Which of the crystals of space group Cmc2_1 has the minimum direct gap we want

I used PBE0@PBE in GPAW to find which of 12 crystals of space group Cmc2_1 reaches a minimum direct gap of 6.5 eV. The tolerance was 0.2 eV, and each run covered one candidate. I took structures that had already been relaxed with PBEsol.

Below is the mean atomic mass of each candidate, known before the search.

| candidate | mean atomic mass (u) |
|---|---|
| Ba2PbAs2 | 126.3 |
| ZnCd2Te3 | 112.2 |
| Ga2InN3 | 49.4 |
| Cs2Se3 | 100.5 |
| Ba2PbSb2 | 145.1 |
| InB2N3 | 29.7 |
| Ba2PbP2 | 108.8 |
| Si2N2O | 20.0 |
| Al2GaN3 | 27.6 |
| Si2As2O | 44.4 |
| HfSi2C3 | 45.1 |
| K2S3 | 34.9 |

For crystals of space group Cmc2_1, earlier results link the two properties in opposite directions. Those with a higher mean atomic mass mostly have a smaller minimum direct gap. I picked candidates on that basis. I started with K2S3, which gives 3.1 eV. The result is below the target. I moved to a crystal with a lower mean atomic mass, Si2N2O with 20.0 u. It comes out at 7.3 eV. The linear estimate from the last two results points to a mean atomic mass near 22.8 u. The closest remaining candidate is Al2GaN3, with 27.6 u. Its result is 5.4 eV. The short answer is that the search found nothing. In total it took three runs. Based on what we computed and on the search rule, the mean atomic mass we need lies between 20.0 u and 27.6 u. I went through the candidates we had not tried yet. None of them has a mean atomic mass in that range. The best we got was 7.3 eV, for Si2N2O.